Screening films that contain tungsten for a target density of states near the Fermi level

Aim: a crystal among 12 films that contain tungsten with a density of states near the Fermi level of 0.52 states/eV per atom, within 0.02 states/eV per atom. Method: r2SCAN in the unnamed code, one candidate at a time.

Before starting, I collect the known mean nearest-neighbour distance of each candidate from earlier calculations in a table.

```
candidate,crystal structure,film,mean nearest-neighbour distance (Å)
WMoN2(110),Pmm2,5.0 Å,2.07
RuWN(100),P4/nmm,7.0 Å,2.18
WMoN(110),Imma,7.5 Å,2.02
Ti2Ta5W7(100),–,"11 Å, Ti at the surface",2.70
WMo(010),Cmmm,6.7 Å,2.68
W2MoSi4Ge2(100),Fmm2,6.9 Å,2.54
ZrWC2(11-20),–,"9 Å, W at the surface",2.13
TaW(010),Cmmm,11.6 Å,2.74
Ta2WCN2(010),Amm2,4.4 Å,2.11
YWO4(010),Cmmm,10.3 Å,1.99
NbW2Mo(001),–,"9 Å, Nb at the surface",2.68
TaW2Si6(100),C2/m,15.8 Å,2.58
```

I guide the choice by a trend seen in earlier results for films that contain tungsten: those with a larger mean nearest-neighbour distance mostly have a higher density of states near the Fermi level.

1. For the first candidate, YWO4(010), the result is 0.44 states/eV per atom.
2. The value is below the target. I move to Ta2WCN2(010), whose mean nearest-neighbour distance is larger (2.11 Å), and obtain 0.79 states/eV per atom.
3. Drawing a straight line through the last two results gives a mean nearest-neighbour distance of about 2.02 Å for the target. Of those left, WMoN(110) is closest, at 2.02 Å. The result is 0.54 states/eV per atom.

With this crystal the target is met, and I end the search after three runs.